For BaS (rock salt), the question is which share of S replaced by Se brings the band gap to 2.228 eV, within 0.010 eV. This is answered by calculations with PBE in FLEUR. Runs are limited to 0, 25, 50, 75 and 100 %, and no intermediate settings are available.

We begin at 25 %, which gives 2.168 eV. This is too low, and a single run does not show which way to go, so a second run is made at 50 %. It gives 2.106 eV. Drawing a straight line through the two most recent points gives about 1 % for the target. The closest setting we can use is 0 %, and it yields 2.232 eV. The deviation from the target is now within the tolerance. In all, three runs were made.

A summary of these runs, in the order in which they were performed, is given in the following table.

\begin{tabular}{lr}
\hline
share replaced (\%) & band gap (eV) \\
\hline
25 & 2.168 \\
50 & 2.106 \\
0 & 2.232 \\
\hline
\end{tabular}